### Picking a candidate from crystals that contain gallium with a given elastic constant C44

To find which of 11 crystals that contain gallium has an elastic constant C44 of 22.7 GPa within 2.0 GPa, I calculated the elastic constant C44 for one candidate at a time with PBE in Quantum ESPRESSO 7.5.

For each candidate, the formation energy is known from earlier work. The table lists them.

\begin{tabular}{lrr}
\hline
candidate & structure & formation energy (eV/atom) \\
\hline
Al2GaP3 & P3m1 & -0.57 \\
GaAlSb2 & P-4m2 & -0.17 \\
ScGa3N4 & Pm-3m & -0.41 \\
SrGa2P2 & P6\_3/mmc & -0.68 \\
Al3GaP4 & P-43m & -0.58 \\
Ga2MoO6 & P4\_2/mnm & -1.76 \\
Sc2GaN3 & P-3m1 & -1.26 \\
Ga2PN & P-4m2 & -0.21 \\
AlGa4P5 & I-4 & -0.47 \\
AlGaInP3 & P3m1 & -0.40 \\
GaSb & wurtzite & -0.15 \\
\hline
\end{tabular}

A rule of thumb from earlier work on crystals that contain gallium: where the formation energy is higher, the elastic constant C44 is mostly lower. This guides the choice here.

1. For Al2GaP3, the first one tried, the elastic constant C44 is 42.9 GPa.
2. To bring the value down, the next candidate needs a higher formation energy. That is AlGaInP3, with -0.40 eV/atom, which gives 36.6 GPa.
3. We are above the target, so I chose Ga2PN, which has a higher formation energy (-0.21 eV/atom). The calculation gives 79.5 GPa.
4. The result for Ga2PN moved away from the target. The formation energy is a guide here, not the whole story. To bring the value down, the next candidate needs a higher formation energy. That is GaSb, with -0.15 eV/atom, which gives 22.8 GPa.

So this crystal is the one, found after four runs.